### Search among crystals of space group Pm that contain selenium for a target effective hole mass

Using PBE in GPAW 26.7.0, we searched among 9 crystals of space group Pm that contain selenium for one whose effective hole mass is 0.172 mₑ, allowing a deviation of 0.010 mₑ, and calculated the candidates one by one. Structural relaxation had already been carried out with PBEsol before these values were calculated.

As a starting point, the minimum direct gap of each candidate, obtained in earlier calculations, is given in the table below.

<table>
<tr><th>candidate</th><th>minimum direct gap (eV)</th></tr>
<tr><td>Ga4SeS3</td><td>2.032</td></tr>
<tr><td>Mg3HgSe4</td><td>1.316</td></tr>
<tr><td>Zn3HgSe4</td><td>0.575</td></tr>
<tr><td>Zn6Cd2TeSeS6</td><td>0.658</td></tr>
<tr><td>Cd2SeS</td><td>0.810</td></tr>
<tr><td>In4SeS3</td><td>1.466</td></tr>
<tr><td>Al4SeS3</td><td>1.974</td></tr>
<tr><td>MgZn2CdSe4</td><td>1.320</td></tr>
<tr><td>HgPb3SeS3</td><td>1.184</td></tr>
</table>

Earlier results for crystals of space group Pm that contain selenium show that those with a larger minimum direct gap mostly also have a larger effective hole mass, and this was used to guide the choice of candidates. The first candidate was MgZn2CdSe4, whose effective hole mass came out as 0.314 mₑ. With the value above the target, we moved to Cd2SeS, whose minimum direct gap of 0.810 eV is smaller, and found 0.271 mₑ. This is too high, so we turned next to a crystal with a smaller minimum direct gap, namely Zn3HgSe4, whose minimum direct gap is 0.575 eV. It gave 0.177 mₑ. This is the crystal that was sought, so the search ended here after three runs.